Which of the crystals that contain magnesium has the minimum optical phonon frequency we are after?

We are looking for a crystal with a minimum optical phonon frequency of 110.62 cm⁻¹, within 4.00 cm⁻¹, among 15 crystals that contain magnesium. The minimum optical phonon frequency of each candidate is calculated with PET-OMat-S in UPET, one by one.

Earlier calculations already give the bulk modulus of each candidate, as listed below.

| candidate | structure | bulk modulus (GPa) |
|---|---|---|
| MgZnO2 | P-4m2 | 120.35 |
| Mg2ZnCdS4 | Pm | 56.65 |
| MgAlInO4 | R3m | 154.15 |
| Mg3Cd3SeS5 | Cm | 51.90 |
| Mg3Cd2TeS4 | R3m | 48.18 |
| Ca2MgCdO4 | P3m1 | 93.30 |
| MgCdHgSe3 | P3m1 | 43.65 |
| YMgInAu | F-43m | 65.52 |
| Mg2ZnPd | P4/mmm | 64.73 |
| Mg3HgS4 | P3m1 | 53.64 |
| Mg3Zn3Cd2Te8 | Cmm2 | 36.79 |
| Mg3CdO4 | P-4m2 | 107.58 |
| MgGa6Co6 | P6/mmm | 122.45 |
| KMgP | P4/nmm | 29.49 |
| MgGeN2 | R3m | 125.21 |

Among crystals that contain magnesium, a higher bulk modulus has mostly gone together with a higher minimum optical phonon frequency in earlier results. That helps decide which candidate to try. First up is Mg3Cd2TeS4, and its minimum optical phonon frequency is 28.89 cm⁻¹. The value lies below the target. A crystal with a higher bulk modulus should help, so MgGeN2 (125.21 GPa) is next, giving 145.63 cm⁻¹. The linear estimate from the last two results is a bulk modulus of about 102.11 GPa. That makes Mg3CdO4, with 107.58 GPa, the nearest remaining match, and it gives 87.76 cm⁻¹. Drawing a straight line through the last two points suggests a bulk modulus of roughly 114.54 GPa. The nearest remaining candidate is MgZnO2 (120.35 GPa), which gives 109.70 cm⁻¹. With this result, the search is over: this is the crystal we wanted, found after four runs.